### Locating the wanted effective electron mass among crystals that contain lanthanum

Among 13 crystals that contain lanthanum, the workflow seeks one with an effective electron mass within 0.030 mₑ of 0.477 mₑ, calculating the effective electron mass with PBE in GPAW for one candidate at a time. The structures were relaxed beforehand with PBEsol. The table lists the minimum direct gap for each candidate, taken from earlier calculations.

| candidate | structure | minimum direct gap (eV) |
|---|---|---|
| LaYH6O6 | P-6 | 3.928 |
| LaAl2BiO6 | I-42m | 2.692 |
| LaLuAl2O6 | I-42m | 3.902 |
| NaLaTi2O6 | P4/mmm | 2.219 |
| LaLuO3 | P3m1 | 4.384 |
| LaYAl2O6 | R32 | 4.634 |
| LaYO3 | P-3m1 | 3.980 |
| CaLa2TiO6 | P2_1/c | 3.389 |
| LaScO3 | P3m1 | 3.822 |
| LaYAl2O6 | Fm-3m | 3.152 |
| Li4LaNbN4 | P2/m | 0.962 |
| La2YAl3O9 | Cmmm | 3.521 |
| LiLaTe2O8 | I-4 | 2.250 |

For crystals that contain lanthanum, the effective electron mass is mostly larger where the minimum direct gap is larger, according to earlier results. The next candidate is chosen on this basis. The first candidate is LaYO3, with an effective electron mass of 1.088 mₑ. Too high. A candidate with a smaller minimum direct gap is next, LaAl2BiO6 (2.692 eV), which gives 0.302 mₑ. The last two results give a linear estimate of about 2.979 eV for the minimum direct gap, so LaYAl2O6 (Fm-3m), at 3.152 eV, is next. It gives 0.501 mₑ. The search stops here, since this crystal matches 0.477 mₑ.